Among 9 crystals that contain arsenic, one with a maximum zone-centre phonon frequency without LO shift of 420.0 cm⁻¹ (tolerance 7.0 cm⁻¹) is wanted. Candidates are calculated singly with PET-OMat-S in UPET. For each candidate, the bulk modulus is already known from previous calculations:

```
candidate           bulk modulus (GPa)
MgSiAs2 (Pna2_1)                 57.24
Al2CuAsTe2 (I-4m2)               56.29
Hg3As2 (Pn-3m)                   41.73
AlB3As4 (P-43m)                 104.05
AlGa5As2P4 (Cm)                  71.03
Al3Ga4As7 (R3m)                  62.53
Mg2AsI (P3m1)                    38.32
Zn2GeSnAs4 (I-4)                 54.43
NiAgAsCl (R3m)                   60.96
```

Among crystals that contain arsenic, a higher bulk modulus has mostly gone with a higher maximum zone-centre phonon frequency without LO shift in earlier results. The search uses this to pick candidates. For Hg3As2, the first candidate, the calculated maximum zone-centre phonon frequency without LO shift is 121.9 cm⁻¹. That is too low, so a crystal with a higher bulk modulus comes next: AlGa5As2P4, with a bulk modulus of 71.03 GPa. It gives 423.8 cm⁻¹. With this result, the sought crystal is found and the search is complete.